Which strain along [100] under uniaxial stress brings the volume per atom of TiPt7Si5Ge3 (Pm) to 15.491 Å³, give or take 0.005 Å³? The calculations below, done with PBEsol in VASP, settle it. Settings other than 0, +0.75, +1.5 and +2.25 % could not be run, so only those values are covered.

The first run, at 0 %, gives 15.432 Å³. So far the result is too low, and stretching a crystal usually gives it more volume. That points to +1.5 %, and running it gave 15.494 Å³. That meets the target: +1.5 % gives 15.494 Å³, after two runs.